**Reaching a chosen volume per atom in TaRuPb2O6 (P4/mmm) by adjusting pressure**

At which pressure does the volume per atom of TaRuPb2O6 (P4/mmm) reach 12.4 Å³, within 0.1 Å³? To answer this, calculations with TM in VASP are run at several settings. In answering it, we can draw only on calculations at 0, 5, 10 and 15 GPa, the settings at which runs are possible.

A first calculation at 0 GPa returns 13.0 Å³. The result up to this point is too high. It is known that pressure lowers the volume per atom, so the setting has to be shifted accordingly, and with 5 GPa the calculation gives 12.7 Å³. From the last two points, a straight line hits the target at about 10.0 GPa. Running at 10 GPa, as close as the settings allow, yields 12.4 Å³. The result is close enough to the target value of 12.4 Å³ to fall within the tolerance, and the search is complete after three runs.

All of the calculations mentioned above appear in the table below, listed in the order in which they were run.

```
pressure (GPa)  volume per atom (Å³)
0                               13.0
5                               12.7
10                              12.4
```